Search among nitrogen interstitials for a specified defect formation energy

Among 10 nitrogen interstitials, a crystal with a defect formation energy of 3.5 eV ± 0.2 eV is sought. Candidates are calculated one after another using UPET at the PET-MAD-S 1.6 level. The table below lists the maximum shift of a host atom of the candidates, as determined in earlier calculations.

```json
[
  {"candidate": "HfBe2", "crystal structure": "P6/mmm", "defect": "N interstitial, cell of 37 atoms", "max. shift of a host atom (Å)": 0.2},
  {"candidate": "ScAlN2", "crystal structure": "R-3m", "defect": "N interstitial, cell of 33 atoms", "max. shift of a host atom (Å)": 0.6},
  {"candidate": "Al5GaAs3N3", "crystal structure": "P3m1", "defect": "N interstitial, cell of 49 atoms", "max. shift of a host atom (Å)": 0.3},
  {"candidate": "Ta4N5", "crystal structure": "I4/m", "defect": "N interstitial, cell of 37 atoms", "max. shift of a host atom (Å)": 0.7},
  {"candidate": "LiPt", "crystal structure": "CsCl type", "defect": "N interstitial, cell of 33 atoms", "max. shift of a host atom (Å)": 0.4},
  {"candidate": "HfN", "crystal structure": "NiAs type", "defect": "N interstitial, cell of 37 atoms", "max. shift of a host atom (Å)": 0.7},
  {"candidate": "HfTa2Si6", "crystal structure": "C222", "defect": "N interstitial, cell of 37 atoms", "max. shift of a host atom (Å)": 0.3},
  {"candidate": "Ta2As3P", "crystal structure": "Cm", "defect": "N interstitial, cell of 37 atoms", "max. shift of a host atom (Å)": 0.4},
  {"candidate": "Ir3W", "crystal structure": "P6_3/mmc", "defect": "N interstitial, cell of 25 atoms", "max. shift of a host atom (Å)": 0.2},
  {"candidate": "TiRu", "crystal structure": "CsCl type", "defect": "N interstitial, cell of 33 atoms", "max. shift of a host atom (Å)": 0.4}
]
```

Earlier results for nitrogen interstitials show that those with a larger maximum shift of a host atom mostly have a higher defect formation energy. This is used to guide the choice of candidates.

Starting with the N interstitial in LiPt, a value of 2.2 eV was obtained. Being below the target, the result points to a larger maximum shift of a host atom. For the N interstitial in ScAlN2 (maximum shift of a host atom 0.6 Å), the calculation gave 3.4 eV. The value falls within the tolerance, so the search was stopped at this crystal.